How the strain along [0001] under uniaxial stress controls the density of AlGa6As5P2 (R3m)

Calculations with PBEsol in VASP are used to find a strain along [0001] under uniaxial stress for AlGa6As5P2 (R3m). At that setting, the density should equal 4.793 g/cm³ within 0.006 g/cm³. Runs are possible at -2, -1, 0, +1 and +2 %, and at no other setting.

The first setting is 0 %. It gives 4.764 g/cm³. The current value is too low. We recall that stretching a crystal usually lowers its density. This points to −1 % as the next setting, and the calculation gives 4.794 g/cm³. This is within the tolerance. No further run is needed.